**Screening crystals that contain tungsten for a target mean nearest-neighbour distance**

Among 13 crystals that contain tungsten, one with a mean nearest-neighbour distance of 2.64 Å, within 0.03 Å, is sought. Calculations use PBEsol in VASP, one candidate per run. The table gives the known mean atomic mass of every candidate.

\begin{tabular}{lrr}
\hline
candidate & structure & mean atomic mass (u) \\
\hline
WMoTeO9 & P-3m1 & 45.95 \\
VWO4 & Pc & 49.80 \\
Li3WCl6 & Fm-3m & 41.74 \\
WMo2O9 & P-3m1 & 43.31 \\
WMoN2 & P4/mmm & 76.95 \\
NbWSi4 & Cmmm & 64.85 \\
Sr2MnWO6 & Fm-3m & 51.00 \\
CoNiW8Si2 & P422 & 137.04 \\
ReWTeSe9 & P3m1 & 100.70 \\
HfTiW2O8 & Cmmm & 60.17 \\
TaW3 & Fm-3m & 183.12 \\
TaCu6W & P-6m2 & 93.26 \\
AgW2 & I4/mmm & 158.52 \\
\hline
\end{tabular}

Earlier results for crystals that contain tungsten show that those with a higher mean atomic mass mostly have a larger mean nearest-neighbour distance. This guides the choice of the next candidate.

First run: ReWTeSe9, giving 2.48 Å. The result is below target. Next is AgW2, with a higher mean atomic mass of 158.52 u, giving 2.67 Å. Search complete: AgW2, with 2.67 Å, after two runs.